Using r2SCAN in the unnamed code, we search for the biaxial strain in the (100) plane that gives Th3Si2 (P4/mbm) an in-plane stress of 1.56 GPa, within a tolerance of 0.40 GPa. In this set of calculations, runs are possible at -2, -1, +1 and +2 % and nowhere in between.

The first run, at +2 %, gives 3.31 GPa.

The current value is too high. From physics, more stretching needs more tensile stress, so the search moves on to -1 %. The result is -1.83 GPa.

A linear estimate from the last two points puts the target near +1.0 %, so we run at +1 %, the closest setting, and get 1.72 GPa.

This lands close enough to 1.56 GPa, and we stop.